The goal is a minimum direct gap of 1.224 eV, within 0.040 eV. The candidates are 10 crystals that contain selenium. We calculate them one after the other with GLLB-SC, using GPAW. Before these calculations, the structures were relaxed with a different method, PBE+D3(BJ).

Each candidate has a known mean atomic mass. You find it in the following table.

| candidate | structure | mean atomic mass (u) |
|---|---|---|
| Ga6In6TeSe9S2 | P31m | 84 |
| W3SnSeS7 | P3m1 | 81 |
| Sb4Se3S3 | Pm | 82 |
| PtSnSe2S2 | P2/m | 89 |
| W4Te3Se5 | P3m1 | 126 |
| WMoSe4 | Pmma | 99 |
| SnSeS | Pm | 77 |
| W3MoSe6S2 | P3m1 | 99 |
| Mo4Se7S | P3m1 | 81 |
| Al8Se5S3 | Pm | 44 |

We use a trend from earlier results. In crystals that contain selenium, a higher mean atomic mass usually comes with a smaller minimum direct gap.

1. Candidate 1 is W3MoSe6S2. We get a minimum direct gap of 0.814 eV.
2. The value is below the target. So the next crystal should have a lower mean atomic mass. Mo4Se7S has 81 u, and it gives 1.250 eV.

The search ends here, after two runs. This is the crystal we looked for.